### The mean nearest-neighbour distance of crystals of space group R3 that contain oxygen: locating a target value

This example searches among 13 crystals of space group R3 that contain oxygen. The goal is a mean nearest-neighbour distance of 1.9785 Å, within 0.0060 Å. Each run calculates one candidate with LDA in SIESTA 5.4.2.

The mean atomic mass of each candidate is already known. It is listed below.

```
candidate	mean atomic mass (u)
GaIn3O6	51.0
MgZnGe2O6	33.1
ScAlGaInO6	35.2
MgZnSn2O6	42.3
LiTa2AgO6	57.3
Mg2ZrHfO6	41.4
KLi3Nb4O12	31.2
ZnCdSn2O6	51.1
ScAlGa2O6	30.7
Ga3In3WO12	48.9
NaLiTa2O6	48.8
YGa2InO6	43.9
MgZnSi2O6	24.2
```

To choose, we look at earlier results for crystals of space group R3 that contain oxygen. There, a larger mean nearest-neighbour distance mostly goes with a higher mean atomic mass.

1. We start with NaLiTa2O6. The result is 1.9714 Å.
2. The value is below the target. The next candidate should have a higher mean atomic mass. We take Ga3In3WO12, whose mean atomic mass is 48.9 u. The result is 1.9411 Å.
3. For Ga3In3WO12 the value moved the wrong way. The rule of thumb fails here. The mean atomic mass alone does not decide the result. We continue. We are too low. A crystal with a higher mean atomic mass should help. LiTa2AgO6 has 57.3 u and gives 1.9833 Å.

This is the crystal sought. We found it after three runs.